# Target Fermi velocity among crystals of the CdI2 type

Which of 12 crystals of the CdI2 type has a Fermi velocity of 3.94 ×10⁵ m/s, within 0.10 ×10⁵ m/s? Fermi velocity is calculated for one candidate at a time with LDA in Quantum ESPRESSO 7.5. Table: mean nearest-neighbour distance per candidate, from earlier calculations.

```
candidate  mean nearest-neighbour distance (Å)
Sn2O                                      2.46
NbS2                                      2.45
TiTe2                                     2.72
Sc2C                                      2.24
VSe2                                      2.44
TaSe2                                     2.57
NbTe2                                     2.77
IrSe2                                     2.46
NbSe2                                     2.57
ZrTe2                                     2.86
HfTe2                                     2.84
Co2Pd                                     2.43
```

For crystals of the CdI2 type, earlier results indicate that the Fermi velocity is mostly higher where the mean nearest-neighbour distance is larger. Candidates are selected accordingly.

NbTe2 is calculated first. Result: 4.69 ×10⁵ m/s. Since the value is above the target, TiTe2 is chosen for its smaller mean nearest-neighbour distance (2.72 Å). Result: 4.63 ×10⁵ m/s. The value is too high. NbSe2, whose mean nearest-neighbour distance is smaller at 2.57 Å, is calculated next and gives 5.33 ×10⁵ m/s. With NbSe2, the search moved away from the target, showing that mean nearest-neighbour distance is not all that counts. Since the value is above the target, Co2Pd is chosen for its smaller mean nearest-neighbour distance (2.43 Å). Result: 3.92 ×10⁵ m/s. This crystal fits the search, which ends after four runs.